This search goes through 14 crystals of space group C2/m to find a band gap of 2.813 eV, within 0.200 eV. We calculate the band gap with HSE06@PBE in GPAW for one crystal at a time. PBE+D3(BJ) provides the relaxed crystal structures that these calculations start from. For every candidate, we already know the mean atomic mass, listed here:

```
candidate   mean atomic mass (u)
Sn2Se3S                     84.4
WMoTe4                     131.7
GaAgBr4                     82.9
AlAuCl4                     61.0
InTe                       121.2
LiBiI4                     120.6
ZrHf3S8                     73.6
ZrHf2Se6                   102.4
MgCdH4O4                    20.5
WTeS                       114.5
MgCdCl4                     46.4
ZnCdCl4                     53.3
ZrHf2Se2S4                  81.6
Mo2SeS3                     61.2
```

Earlier results for crystals of space group C2/m show that those with a higher mean atomic mass mostly have a smaller band gap, and this guides the choice of the next candidate.

1. The search starts with ZrHf2Se6, whose band gap comes out as 0.953 eV.
2. The result lies below the target. We therefore turn to Mo2SeS3, whose mean atomic mass of 61.2 u is lower, and obtain 1.168 eV.
3. The value falls short, so the search moves to a lower mean atomic mass. MgCdH4O4, at 20.5 u, returns 4.070 eV.
4. A linear estimate from the last two results points to a mean atomic mass near 38.1 u. The closest remaining candidate is MgCdCl4 (46.4 u), which yields 5.237 eV.
5. Here the rule of thumb fails: MgCdCl4 moves away from the target, which shows that the mean atomic mass is only part of the picture. Since the value is too high, we choose AlAuCl4, with a higher mean atomic mass of 61.0 u. The calculation gives 2.712 eV.

This crystal is therefore the one the search looks for.